Among 8 crystals that contain nitrogen, the task is to find one with a density of states near the Fermi level of 0.355 states/eV per atom, within 0.009 states/eV per atom. Candidates were run with HISS+SOC in the unnamed code, one by one. Structures were relaxed with r2SCAN first, and the properties were then calculated on those fixed structures with a different method. The candidates are listed below together with their mean atomic mass, which was already available.

\begin{tabular}{lr}
\hline
candidate & mean atomic mass (u) \\
\hline
Ta2VN3 (Amm2) & 75.81 \\
TiTa2N3 (Amm2) & 75.30 \\
Ti3TaAl2N2 (P3m1) & 50.82 \\
NbN (NiAs type) & 53.46 \\
Ti3NbAl2N2 (P3m1) & 39.81 \\
Ta2WN3 (Amm2) & 97.96 \\
Ti3VAl2N2 (P3m1) & 34.57 \\
Ti3Al2RuN2 (P3m1) & 40.83 \\
\hline
\end{tabular}

The choice is guided by earlier results for crystals that contain nitrogen. In these, crystals with a higher mean atomic mass mostly have a lower density of states near the Fermi level. First in line is Ta2VN3. Its density of states near the Fermi level is 0.029 states/eV per atom. Too low, so we looked for a lower mean atomic mass. The choice is Ti3VAl2N2, whose mean atomic mass is 34.57 u, and the result is 0.350 states/eV per atom. So this is the crystal we were after, and no further candidates need checking.